# A search over films that contain oxygen for a target minimum direct gap

Among 8 films that contain oxygen, which one has a minimum direct gap close to 6.28 eV? We accept anything within 0.20 eV. Each run is an r2SCAN+rVV10 calculation in the unnamed code. Earlier calculations already give the mean nearest-neighbour distance for each candidate. The table shows them.

```
candidate         crystal structure    film  mean nearest-neighbour distance (Å)
YPO4(110)                  I4_1/amd   9.7 Å                                 1.66
BeO(101)                   P4_2/mnm  11.6 Å                                 1.57
LaY3O6(11-20)                  P3m1   5.6 Å                                 2.19
Y2O3(0001)                     R-3c  10.1 Å                                 2.16
HfGeO4(101)                  I4_1/a  13.2 Å                                 1.82
CdSO4(100)                   Pmn2_1  13.0 Å                                 1.60
BaSrCa2Sb2O(100)               I4mm   9.6 Å                                 2.74
Ca4P2O(100)                  I4/mmm  11.3 Å                                 2.50
```

Here is a rule of thumb for films that contain oxygen. When the mean nearest-neighbour distance is larger, the minimum direct gap is mostly smaller. Earlier results support this, and we use it to choose.

We start with YPO4(110). The result is 5.38 eV. The result is too low, so the next mean nearest-neighbour distance should be smaller. BeO(101) has 1.57 Å. It gives 6.17 eV. This meets 6.28 eV within the tolerance. So the search has found its crystal.